### Screening crystals that contain aluminium for a given band gap

The question is which of 9 crystals that contain aluminium has a band gap within 0.1 eV of 1.5 eV. PBE+D3 calculations in SIESTA are done for one candidate at a time. The geometries were taken from earlier relaxations with r2SCAN. For all candidates the mean atomic mass is known in advance. The values are:

```
candidate       structure  mean atomic mass (u)
AlGa2In3Sb6            Cm                   103
Al5Ga2InAs2P6          P1                    45
Al3Ga2In3As2P6         P1                    56
AlIn3N4                Pm                    53
AlGa2In3P6             Cm                    58
Al4GeO8              C2/m                    24
Al3GaAsP3              Cm                    40
AlGaIn2AsP3            P1                    62
AlGa2In3N6             Cm                    50
```

The choice was guided by earlier results for crystals that contain aluminium, in which a higher mean atomic mass mostly comes with a smaller band gap.

The first candidate is AlIn3N4, with a band gap of 0.5 eV. The value is below the target, and Al3GaAsP3, with a lower mean atomic mass of 40 u, is tried next. It gives 1.6 eV. The result matches the target of 1.5 eV, so this is the crystal sought. The search took two runs.